## Adjusting thickness of a film with (110) faces to reach a set ionisation energy for GaSb (zinc blende)

Question: at which thickness of a film with (110) faces does the ionisation energy of GaSb (zinc blende) reach 4.56 eV, within 0.02 eV? Answered by calculations with PBEsol in GPAW 26.7.0. The calculations can be done at 4.3, 8.6, 13 and 17.3 Å and at no other settings.

The first calculation, at 13 Å, yields 4.51 eV. Too low. One run does not show which way to go, so a second run at 4.3 Å: 4.85 eV. Since the target falls between the results at 4.3 Å and 13 Å, the next run is at 8.6 Å. It gives 4.56 eV. The target was 4.56 eV, and this result is within tolerance. Done.